### A target maximum atomic spin moment among crystals that contain nickel

For 11 crystals that contain nickel, the question is which one has a maximum atomic spin moment of 3.159 μB, give or take 0.100 μB. The maximum atomic spin moment of each candidate is calculated in turn with rSCAN in VASP 6.6.1. All structures were first relaxed with PBEsol, and these relaxed structures were used here. From earlier calculations, the candidates have the following values of the density of states near the Fermi level.

```
candidate,structure,DOS within 0.2 eV of the Fermi level (states/eV per atom)
MnNi2Sn,Heusler,0.5
Fe6CoNi2Pt,P4mm,0.6
Co3Ni3Pt2,P4mm,0.9
Fe4CoNi,Pm,0.6
MnNiP,P-62m,0.6
Co2NiRu,Cm,1.0
NiCu,C2,0.8
Co2NiPd,P2_1/m,0.8
NiCu,Pmmn,0.9
MnFe2Ni3,P4/mmm,0.5
MnFe2Ni2,I4mm,0.6
```

Guided by earlier results for crystals that contain nickel, the search assumes that a higher density of states near the Fermi level mostly means a smaller maximum atomic spin moment.

A first calculation for NiCu (Pmmn) yields a maximum atomic spin moment of 0.432 μB.

With the result too low, MnFe2Ni3 follows, having a lower density of states near the Fermi level of 0.5 states/eV per atom. It gives 3.414 μB.

The result exceeds the target. Moving to a higher density of states near the Fermi level, the next candidate is Fe6CoNi2Pt (0.6 states/eV per atom), which gives 3.069 μB.

The search ends here, since this crystal meets the target of 3.159 μB.